Problem: which of the 14 crystals of space group Cm has a minimum direct gap of 1.7 eV, to within 0.1 eV? The minimum direct gap is calculated with PBEsol in VASP, one candidate at a time. The candidates and their mean nearest-neighbour distances, as found in earlier calculations, are given in the table.

| candidate | mean nearest-neighbour distance (Å) |
|---|---|
| Al2GaIn2Sb5 | 2.69 |
| Al2GaIn2P5 | 2.40 |
| Sc3GaIn2N6 | 2.05 |
| CaVAsO6 | 1.77 |
| MgZn2CdSe4 | 2.49 |
| NaPTeH2O3 | 1.53 |
| Li4Nb4SO7 | 2.09 |
| Si5GeC6 | 1.89 |
| ScGaB2N4 | 1.68 |
| ZnCd3Se4 | 2.54 |
| Y2HfSiO7 | 1.85 |
| MgZn6CdO8 | 1.98 |
| Mg3SeS2 | 2.46 |
| Al2GaIn2As5 | 2.49 |

Among crystals of space group Cm, a larger mean nearest-neighbour distance has mostly gone with a smaller minimum direct gap in earlier results, and we use this to choose.

The calculation for Li4Nb4SO7, taken first, gives 1.5 eV. Too low, so Sc3GaIn2N6 is tried next, with its smaller mean nearest-neighbour distance of 2.05 Å. Result: 1.7 eV. This is the crystal we were looking for, so the search ends here.